Finding the strain along [110] under uniaxial stress that gives BeO (P4_2/mnm) the wanted volume per atom

The question here is at which strain along [110] under uniaxial stress the volume per atom of BeO (P4_2/mnm) reaches 7.147 Å³, within 0.009 Å³. We answer it with PET-MAD-S 1.6 calculations in UPET. Runs can only be done at the following settings: -2, -1, 0, +1 and +2 %.

Starting at 0 %, we get 7.095 Å³. We know that stretching a crystal usually gives it more volume. With the current value too low, that points toward +2 %, which comes out at 7.186 Å³.

Drawing a straight line through the last two results puts the target near +1.1 %. We run the closest setting, +1 %, and get 7.141 Å³. This falls inside the tolerance, so the search is finished.